Among crystals of three elements, a crystal with the right effective electron mass

This search aims to find which of 8 crystals of three elements reaches an effective electron mass of 0.265 mₑ, to within 0.020 mₑ. The calculations use r2SCAN+D3(BJ) in VASP 6.6.1, one crystal after another. Previous calculations supply the starting point here, namely the minimum direct gap of each candidate:

| candidate | structure | minimum direct gap (eV) |
|---|---|---|
| GaIn3Te4 | Pm | 0.60 |
| In2TeSe | P-3m1 | 0.63 |
| MoSeS | Pm | 1.25 |
| BeBrCl | Ima2 | 6.46 |
| MgZnO2 | P-6m2 | 2.59 |
| MoSeS | P6_3mc | 1.63 |
| Hg2SO4 | P2/c | 3.10 |
| InSiTe3 | P-31m | 0.96 |

Past results for crystals of three elements suggest that a larger minimum direct gap mostly comes with a larger effective electron mass. The search leans on that tendency when picking candidates.

For Hg2SO4, the first crystal tried, the result is 0.381 mₑ. Being too high, the result points towards a smaller minimum direct gap, so MoSeS (P6_3mc) is tried next. Its minimum direct gap is 1.63 eV, and it yields 0.595 mₑ. Contrary to the rule of thumb, MoSeS (P6_3mc) lands further from the target, a reminder that the minimum direct gap does not tell the whole story. The search continues from here. Since the value is above the target, the search moves to a crystal with a smaller minimum direct gap, namely GaIn3Te4 (0.60 eV), which gives 0.121 mₑ. A linear estimate places the target at a minimum direct gap of around 0.91 eV, so the next candidate is InSiTe3, whose minimum direct gap is 0.96 eV. It gives 0.276 mₑ. With that, the target of 0.265 mₑ is met within the tolerance, and the search has found its crystal after four runs.